### Matching a required band gap within a set of crystals that contain aluminium

Among 11 crystals that contain aluminium, we look for one whose band gap is 1.80 eV, to within 0.20 eV. Each candidate is calculated in turn with r2SCAN, using VASP 6.6.1. The geometry of each crystal comes from an earlier relaxation with PBE, which is a different method from the one used here. What we know in advance is the mean atomic mass of each candidate, shown in the table below.

```
candidate    structure  mean atomic mass (u)
Y3AlO6              R3                  39.0
Al3GaO6             Cm                  24.7
AlIn3P4           Pmm2                  61.9
TaNbAl2N4O2         P1                  41.6
AlGaIn2AsP3        R3m                  61.8
Al3AsP2           P3m1                  36.3
Al2In2BN5          R3m                  36.4
AlCo              P2/m                  43.0
AlGaIn2Se6          Cm                  80.0
La2AlRuO6       P4/mmm                  50.2
Al5AsP4            I-4                  33.4
```

For crystals that contain aluminium, previous results indicate that the mean atomic mass and the band gap tend to move in opposite directions, those with a higher mean atomic mass mostly having a smaller band gap. We use this to pick candidates. The search starts with AlCo. Its band gap is 0.00 eV. This is too low, so the next candidate should have a lower mean atomic mass: Al3GaO6, with a mean atomic mass of 24.7 u. It gives 4.40 eV. A linear estimate from the last two results places the target near a mean atomic mass of 35.5 u. The closest candidate left is Al3AsP2, with 36.3 u. It yields 1.71 eV. Since the result is within the tolerance, the search has found its crystal.